Which of 14 crystals of space group C2/m reaches a maximum zone-centre phonon frequency without LO shift of 336 cm⁻¹, within 10 cm⁻¹? Each candidate is calculated in turn with PET-MAD-S 1.6+D3(BJ) in UPET. Earlier calculations give the mean nearest-neighbour distance of each candidate, as listed in the table below.

```
candidate,mean nearest-neighbour distance (Å)
Sb4Te5Se,2.9976
TiSn4S10,2.5244
Sb2Te2Se,2.8890
AlSe,2.4489
HfPtSe4,2.5691
AuBiCl4,2.7088
LiBiCl4,2.6298
Bi2Sb2Te5Se,3.0167
NaIn2AgS4,2.6727
MoTeSe,2.5867
Sn3Se2S4,2.5872
Sc5InN6,2.2257
GeSnSe2S2,2.5133
InS,2.5336
```

Since earlier results for crystals of space group C2/m mostly pair a larger mean nearest-neighbour distance with a lower maximum zone-centre phonon frequency without LO shift, the search is steered accordingly.

1. The first candidate is MoTeSe, with a maximum zone-centre phonon frequency without LO shift of 319 cm⁻¹.
2. Since the result is too low, HfPtSe4 is taken next, with its smaller mean nearest-neighbour distance of 2.5691 Å. It gives 227 cm⁻¹.
3. The rule of thumb fails for HfPtSe4, whose result moved away from the target, so more than the mean nearest-neighbour distance is at work. The search goes on. Since the result is too low, AlSe is taken next, with its smaller mean nearest-neighbour distance of 2.4489 Å. It gives 452 cm⁻¹.
4. The last two results, joined by a straight line, point to a mean nearest-neighbour distance of about 2.5109 Å. Of the remaining crystals, GeSnSe2S2, with 2.5133 Å, is closest and gives 342 cm⁻¹.

The result meets the target of 336 cm⁻¹ within the tolerance, so this is the crystal sought.